## The strain along [010] under uniaxial stress at which Co4Ni4Si3Ge (Pm) attains a prescribed mean nearest-neighbour distance

This section seeks the strain along [010] under uniaxial stress for which Co4Ni4Si3Ge (Pm) attains a mean nearest-neighbour distance of 2.326 Å, allowing a deviation of 0.001 Å. The mean nearest-neighbour distance is calculated with PBE using VASP 6.6.1. Runs were possible at -2, -1, 0, +1 and +2 % only, and the discussion below is confined to these settings.

At 0 %, the initial calculation yields a value of 2.317 Å.

At +1 %, the calculation gives 2.323 Å. This setting was selected because the preceding value was too low and because stretching a crystal usually moves its atoms apart.

The last step moved the value in the right direction but not far enough. The next calculation is therefore made further on, at +2 %, and gives 2.326 Å.

As this value is within the tolerance of the target, the search is concluded, having required three runs in total.